### Pressure and the Fermi velocity of TiAu (CsCl type)

The task is to find the pressure at which TiAu (CsCl type) has a Fermi velocity of 2.87 ×10⁵ m/s, to within 0.01 ×10⁵ m/s. Calculations with PBEsol, run in VASP, are used for this. Only the settings 0, 2.5, 5 and 7.5 GPa can be computed.

The first run, at 5 GPa, gives 2.83 ×10⁵ m/s. The value is below the target. Since a single point gives no direction, a second run follows at 0 GPa. It gives 2.74 ×10⁵ m/s. A straight line through the last two points puts the target near 7.2 GPa. We run at 7.5 GPa, the nearest available setting, and obtain 2.87 ×10⁵ m/s. The result lies within the tolerance of the target value, and the search stops after three runs.